Matching a set value of ionisation energy in a screen of films with (110) faces

It was to be determined which of 12 films with (110) faces has an ionisation energy of 3.745 eV within 0.100 eV. Candidates were calculated one after the other using VASP 6.6.1 at the HSE06 level. Structural relaxation had been performed with r2SCAN before the calculations reported here. From earlier calculations, the following values of band gap are available for the candidates.

| candidate | crystal structure | film | band gap (eV) |
|---|---|---|---|
| Mg2C(110) | antifluorite | 11.5 Å | 1.184 |
| NbN(110) | I4_1md | 5.1 Å | 0.601 |
| TiSnS4(110) | Imma | 10.0 Å | 1.731 |
| HfNiGe(110) | half-Heusler | 12.3 Å | 0.377 |
| YScInN3(110) | I4mm | 9.4 Å | 1.801 |
| InN(110) | zinc blende | 10.6 Å | 1.055 |
| ThPdSn(110) | half-Heusler | 9.5 Å | 0.447 |
| LaVO4(110) | I4_1/amd | 7.9 Å | 4.421 |
| NaH(110) | rock salt | 8.5 Å | 3.582 |
| YPtSb(110) | half-Heusler | 13.8 Å | 0.202 |
| TiRhAs(110) | half-Heusler | 8.2 Å | 0.634 |
| Ga2GeS(110) | I-42d | 15.8 Å | 1.590 |

Among films with (110) faces, a larger band gap has mostly been found together with a higher ionisation energy in earlier results. The choice of the next candidate is guided by this.

A first calculation for TiSnS4(110) gave 6.830 eV. The value exceeds the target. Accordingly, HfNiGe(110), whose band gap is smaller at 0.377 eV, was calculated next and yielded 4.186 eV. A result above the target was obtained, so YPtSb(110) was selected, having a smaller band gap of 0.202 eV. The calculation gave 3.759 eV. This crystal meets the tolerance and is recorded as the result of the search, which required three runs.